For 13 crystals of four elements, the task is to find one whose maximum zone-centre phonon frequency without LO shift equals 674 cm⁻¹ within 20 cm⁻¹, by calculating the maximum zone-centre phonon frequency without LO shift of single candidates in SIESTA with AM05.

Earlier calculations provide the mean nearest-neighbour distance for every candidate, as shown below.

```
candidate    structure  mean nearest-neighbour distance (Å)
KMgScN2          P-4m2                               2.3032
Zn2CdHgS4           Cm                               2.3927
CdSnPb2Se4         R3m                               2.9705
TlBiTeSe          C2/m                               3.0896
GaInAsP           Pmm2                               2.4651
GaBSbAs           P3m1                               2.2723
AlIn2SbAs2        Imm2                               2.6169
Cd2AuPtPb2        F222                               2.8845
NaSc2HgTe4      P4/mmm                               2.9847
Ag2SnBr4Cl2     I4/mmm                               2.7355
AlIn2Cu3O6        C2/m                               1.9028
Mg2ZnCdO4       P4/mmm                               2.2060
NaCaLaCl6         P312                               2.7615
```

Among crystals of four elements, a larger mean nearest-neighbour distance has mostly been found together with a lower maximum zone-centre phonon frequency without LO shift in earlier results, and the search is guided accordingly.

Starting with Cd2AuPtPb2, a value of 172 cm⁻¹ was obtained. To bring the value up, the next pick had a smaller mean nearest-neighbour distance. It was AlIn2Cu3O6, whose mean nearest-neighbour distance was 1.9028 Å, and the result was 686 cm⁻¹. This crystal reproduces 674 cm⁻¹ within the tolerance and is therefore the one that was looked for.